A target longitudinal speed of sound among crystals of space group R-3m

There are 15 crystals of space group R-3m to choose from. We want a longitudinal speed of sound of 5.08 km/s, with a tolerance of 0.20 km/s. MACE 0.3.16 computes one candidate at a time with MACE-MPA-0. The table gives the mean nearest-neighbour distance for each candidate. These values come from earlier calculations.

| candidate | mean nearest-neighbour distance (Å) |
|---|---|
| Sc4AlN5 | 2.2065 |
| Hf2V2WC5 | 2.1714 |
| Si3Ge | 2.3810 |
| La4Hf3TiO14 | 2.1291 |
| GeSb2Te2Se2 | 2.8808 |
| YScIn2N4 | 2.3450 |
| Hf5SnN8 | 2.1088 |
| Hf5P4C | 2.5144 |
| Zn2Ga3InO8 | 2.0300 |
| ZrSn3S8 | 2.5956 |
| MgZnSe2 | 2.7017 |
| Ti2Nb3N5 | 2.1560 |
| Ga3In2N5 | 2.1922 |
| B6Sb | 1.8372 |
| Lu2BiAs | 2.9254 |

We limit the rule to crystals of space group R-3m. For these, earlier results show that a larger mean nearest-neighbour distance mostly means a lower longitudinal speed of sound. The next candidate is chosen accordingly.

The search begins with Si3Ge. It gives 6.79 km/s.

The result lies above the target. So we move to a larger mean nearest-neighbour distance. MgZnSe2, with 2.7017 Å, gives 4.60 km/s.

The last two results define a straight line. It reaches the target at a mean nearest-neighbour distance of roughly 2.6314 Å. The nearest candidate left is ZrSn3S8, at 2.5956 Å, which gives 4.07 km/s.

This result of ZrSn3S8 runs against the guide. So the mean nearest-neighbour distance is not the only thing that counts. We go on with the search. Since the value lies below the target, we choose a smaller mean nearest-neighbour distance and calculate Hf5P4C (2.5144 Å), which gives 4.91 km/s.

This matches the target of 5.08 km/s. The crystal sought is found after four runs.